The maximum zone-centre phonon frequency without LO shift of 10 crystals of three elements is calculated one by one with MACE-MPA-0 in MACE until one comes to 393.92 cm⁻¹ within 20.00 cm⁻¹.

Earlier calculations provide the volume per atom for all candidates, as shown here.

| candidate | volume per atom (Å³) |
|---|---|
| ScInN2 (P4/nmm) | 12.282 |
| Hf3W2N5 (R-3m) | 11.151 |
| Ti2CuRu (P4/mmm) | 14.435 |
| NbAlO4 (Pbcn) | 10.464 |
| NaLaO2 (R-3m) | 16.563 |
| YAgO2 (P-6m2) | 16.302 |
| HfVO4 (R-3m) | 10.086 |
| NiMoGe (I4mm) | 13.217 |
| In3NiAg (P3m1) | 20.647 |
| ZrSi4Ge5 (R3m) | 22.831 |

Within crystals of three elements, earlier data link a larger volume per atom with a lower maximum zone-centre phonon frequency without LO shift in most cases. This guides the choice, and the rule is not applied beyond crystals of three elements. In3NiAg comes first and gives 178.07 cm⁻¹. This is too low, so a crystal with a smaller volume per atom is next: YAgO2, with 16.302 Å³. It gives 396.06 cm⁻¹. This crystal is the one that was looked for. No further candidates are checked.